Tuning the density of In2O3 (R-3c) by share of In replaced by Ti

Calculations with PBE in Quantum ESPRESSO were used to determine at which share of In replaced by Ti the density of In2O3 (R-3c) came to 4.54 g/cm³, within 0.10 g/cm³. Runs could be performed only at 0, 25, 50, 75 and 100 %.

The first run, at 0 %, gave 7.01 g/cm³. At the outermost setting the value was too high. This left the settings on one side only, and of these 25 % was taken next. It gave 6.37 g/cm³. Drawing a straight line through the last two results placed the target near 96 %. The closest setting available was 100 %, and it gave 4.53 g/cm³. Since this fell within the tolerance, the search stopped after three runs.